**Selecting one of the films with (11-20) faces that contain fluorine by its electron affinity**

I am looking for a crystal among 10 films with (11-20) faces that contain fluorine whose electron affinity is 4.694 eV, give or take 0.100 eV. Each candidate is calculated separately with PBE in Quantum ESPRESSO.

Earlier calculations give the mean nearest-neighbour distance for each candidate, as follows.

| candidate | crystal structure | film | mean nearest-neighbour distance (Å) |
|---|---|---|---|
| CaHfO2F2(11-20) | R3m | 3.7 Å | 2.062 |
| HfAlN2F(11-20) | P-6m2 | 6.6 Å | 1.839 |
| Rb2LiFeF6(11-20) | P-3m1 | 12.1 Å | 2.114 |
| Ca2ClF3(11-20) | R3m | 7.8 Å | 2.300 |
| RbKGeF6(11-20) | P3m1 | 8.8 Å | 2.035 |
| Y2ClF(11-20) | R3m | 5.5 Å | 2.433 |
| Sr2NF(11-20) | R-3m | 7.6 Å | 2.438 |
| Ca2NF(11-20) | R-3m | 7.1 Å | 2.293 |
| KYF4(11-20) | R-3m | 8.1 Å | 2.263 |
| BePdF6(11-20) | R-3 | 7.2 Å | 1.726 |

Earlier results for films with (11-20) faces that contain fluorine show that those with a larger mean nearest-neighbour distance mostly have a smaller electron affinity. This relation guides the choice among the candidates.

1. I began with BePdF6(11-20). Its electron affinity comes out as 9.253 eV.
2. The value lies above the target, which points to a larger mean nearest-neighbour distance. The next candidate is Rb2LiFeF6(11-20), with 2.114 Å, and it yields 4.680 eV.

This crystal meets the criterion, so I stopped after two runs.